At which biaxial strain in the (0001) plane does the density of Pd4SiGe (P-6) reach 9.804 g/cm³, within 0.008 g/cm³? Calculations with MACE-MPA-0 in MACE 0.3.16 answer this. Calculations are available only at the following settings: -2.25, -1.5, -0.75 and 0 %.

We start at −2.25 % and obtain 9.865 g/cm³. The value so far is too high. Since stretching a crystal usually lowers its density, the next setting should lie on the side this indicates, so we try −0.75 %. It gives 9.787 g/cm³. Since the target falls between the values at −2.25 % and −0.75 %, we try −1.5 %, which lies between them, and obtain 9.825 g/cm³. The search ends without a matching setting. Between −1.5 % and −0.75 %, which lie next to each other, the result passes through 9.804 g/cm³, but neither of them comes within the tolerance. Of the two, −0.75 % is closer, with 9.787 g/cm³. Interpolating linearly, the target would be reached at about −1.09 %.